The aim is to find, among 13 crystals of two elements, one whose maximum zone-centre phonon frequency without LO shift comes to 107.36 cm⁻¹, within 10.00 cm⁻¹. I ran MS2 in VASP 6.6.1 for one candidate at a time. From earlier calculations I already have the mean nearest-neighbour distance of every candidate. They are listed here:

\begin{tabular}{lrr}
\hline
candidate & structure & mean nearest-neighbour distance (Å) \\
\hline
GePb & zinc blende & 2.739 \\
La2O3 & P-3m1 & 2.427 \\
YbTe & rock salt & 3.129 \\
InN & rock salt & 2.320 \\
SnSe & rock salt & 2.987 \\
Mg2Ge & antifluorite & 2.757 \\
TiIn & P4/mmm & 2.960 \\
VC & rock salt & 2.071 \\
InAs & rock salt & 2.825 \\
CdS & zinc blende & 2.546 \\
AlAs & rock salt & 2.619 \\
GaAs & rock salt & 2.636 \\
TiGe & zinc blende & 2.518 \\
\hline
\end{tabular}

Among crystals of two elements, the earlier calculations mostly pair a larger mean nearest-neighbour distance with a lower maximum zone-centre phonon frequency without LO shift. I applied this rule only to crystals of two elements when choosing the next candidate.

I started with TiIn, whose maximum zone-centre phonon frequency without LO shift came out as 256.96 cm⁻¹.

That is too high, so I moved to a crystal with a larger mean nearest-neighbour distance: YbTe, at 3.129 Å. It gave 108.91 cm⁻¹.

The value is close enough to 107.36 cm⁻¹, so this crystal is the one I wanted, found after two runs.